### A target change in volume per atom among boron-doped crystals that contain nitrogen

The search covers 9 boron-doped crystals that contain nitrogen and seeks a change in volume per atom of 1.43 %, within 0.05 %. Each step is one GFN1-xTB calculation in tblite 0.8.0.

The distance to the site's neighbours of each candidate is known from earlier calculations and listed below.

| candidate | crystal structure | defect | mean distance to neighbours (Å) |
|---|---|---|---|
| Ti4C3N | R-3m | B-doped, cell of 32 atoms | 2.165 |
| Ti6CN5 | C2/m | B-doped, cell of 24 atoms | 2.144 |
| Ti8CN3 | P-4m2 | B-doped, cell of 24 atoms | 2.171 |
| Ti2CN | P4/mmm | B-doped, cell of 32 atoms | 2.150 |
| V2CN | P4/mmm | B-doped, cell of 32 atoms | 2.079 |
| Ti2N | I4_1/amd | B-doped, cell of 30 atoms | 2.166 |
| TiN | I4/mmm | B-doped, −1% biaxial strain in the (001) plane, cell of 32 atoms | 2.118 |
| V3CN2 | P-3m1 | B-doped, cell of 24 atoms | 2.094 |
| Ti4CN3 | P4/mmm | B-doped, cell of 32 atoms | 2.142 |

Earlier results for boron-doped crystals that contain nitrogen show that those with a larger distance to the site's neighbours mostly have a larger change in volume per atom. This guides the choice. The search starts with B-doped Ti4C3N, which gives 1.05 %. Too low, so next a crystal with a larger distance to the site's neighbours: B-doped Ti8CN3, at 2.171 Å. It gives 1.42 %. With this result the target 1.43 % is met, and this crystal is the answer.